We want to find the strain along [100] under uniaxial stress that brings the minimum direct gap of HfSnCl8 (P2) to 2.285 eV, within 0.010 eV. The minimum direct gap is calculated with PBE, using CP2K. The crystal structures had been relaxed with PBE+D3(BJ) before these calculations were run. Only the settings -4.5, -3, -1.5 and 0 % can be used for the calculations.

We start at 0 %, which gives 2.231 eV. The starting setting sat at the edge of what is available, and the value it produced is too low. That leaves only settings on one side. Running -3 % next gives 2.322 eV. A linear estimate from the last two runs puts the target at about -1.8 %. We run the nearest available setting, -1.5 %, and get 2.265 eV. No available setting meets the tolerance. The target of 2.285 eV lies between the results for the neighbouring settings -3 % and -1.5 %, but neither result is close enough. The nearer one is -1.5 %, at 2.265 eV. A straight line between the two results reaches 2.285 eV at about -2.0 %.

The following table gives each run in turn, in the same order as the calculations were done.

| strain (%) | minimum direct gap (eV) |
|---|---|
| 0 | 2.231 |
| -3 | 2.322 |
| -1.5 | 2.265 |